At which strain along [001] under uniaxial stress does the mean nearest-neighbour distance of SnPb2S3 (I4/mmm) come to 2.9015 Å, within 0.0030 Å? Calculations with PBE in ABINIT answer the question. The data set contains runs at -1.5, -0.75, 0, +0.75 and +1.5 % only.

Starting at 0 %, the calculation gives 2.9425 Å. Because the value is too high and stretching a crystal usually moves its atoms apart, the search chooses -1.5 % next. That run returns 2.9026 Å. That matches the target of 2.9015 Å within the tolerance, and the search ends after two runs.